Which share of Mo replaced by Ta gives Nb2WMo2 (Fmm2) a volume per atom of 16.94 Å³, to within 0.05 Å³? Calculations with PBE in VASP are used to find out. Consider only 0, 25, 50, 75 and 100 %, since runs at any other setting are not possible here.

We begin at 0 % and obtain 16.70 Å³.

At the outermost setting the value is too low. The remaining candidates all lie on one side, and the next is 50 %. This run gives 17.15 Å³.

A straight line through the last two runs reaches the target at about 27 %. The nearest available setting is 25 %, which gives 16.93 Å³.

This lies within the tolerance, and the search ends.